### Searching among crystals that contain hafnium for a chosen formation energy

The aim of this search is to find which of 14 crystals that contain hafnium has a formation energy of -2.813 eV/atom, within 0.100 eV/atom. The formation energy is calculated with r2SCAN in GPAW 26.7.0 for one candidate at a time.

The following table collects the mean nearest-neighbour distance of every candidate, taken from earlier calculations.

| candidate | structure | mean nearest-neighbour distance (Å) |
|---|---|---|
| Hf2TaC3 | Immm | 2.27 |
| Hf2NbCN2 | P-3m1 | 2.26 |
| HfTiWC2 | R3m | 2.17 |
| Hf3As4 | C2/m | 2.66 |
| Sc2HfGeO7 | Cm | 1.88 |
| HfZnO3 | R3c | 1.99 |
| HfNb2CN2 | P3m1 | 2.22 |
| HfTi2SiO8 | Immm | 1.88 |
| ZrHfSiGe | Pm | 2.62 |
| HfTiPb2O6 | Fm-3m | 2.15 |
| HfMoN | I-4m2 | 2.17 |
| Hf2Ni | I4/mcm | 2.69 |
| HfWO5 | I4mm | 1.86 |
| HfTiPb2O6 | P4/mmm | 2.15 |

For crystals that contain hafnium, it is known from earlier results that the mean nearest-neighbour distance and the formation energy mostly rise together: those with a larger mean nearest-neighbour distance tend to have a higher formation energy. This served as a guide in choosing.

Starting with HfNb2CN2, the calculated formation energy is -1.206 eV/atom. As this is above the target, the next candidate is HfWO5, whose mean nearest-neighbour distance of 1.86 Å is smaller. Its calculation yields -2.738 eV/atom. This value meets the target within the tolerance, so this crystal is the one being looked for.